Using UPET 0.3.1 at the PET-MAD-S 1.6 level, I search 9 crystals of space group Pmmm for a maximum zone-centre phonon frequency without LO shift of 182.3 cm⁻¹, with a tolerance of 8.0 cm⁻¹, calculating one candidate at a time.

From earlier calculations, I have the following values of volume per atom for the candidates.

| candidate | volume per atom (Å³) |
|---|---|
| TiTaSi2 | 15.032 |
| Ge4SeS3 | 20.547 |
| TiNbSi2 | 15.125 |
| TiVSi2 | 13.575 |
| LiCdAu2Pt4 | 16.024 |
| TiVGe2 | 15.090 |
| Hf2TaNbSi4 | 16.590 |
| ZnGaCuSb2 | 21.207 |
| Ge4Se3S | 21.802 |

Since earlier results for crystals of space group Pmmm mostly pair a larger volume per atom with a lower maximum zone-centre phonon frequency without LO shift, I use the volume per atom to pick which candidate to try. The first candidate is Ge4SeS3, for which I obtain 211.5 cm⁻¹. The result exceeds the target. I therefore choose ZnGaCuSb2, whose volume per atom is larger at 21.207 Å³, and obtain 202.4 cm⁻¹. Too high. A crystal with a larger volume per atom comes next, namely Ge4Se3S at 21.802 Å³, which gives 185.3 cm⁻¹. I therefore take this crystal as the one I was looking for, since its result meets the target within the tolerance. In total I made three runs.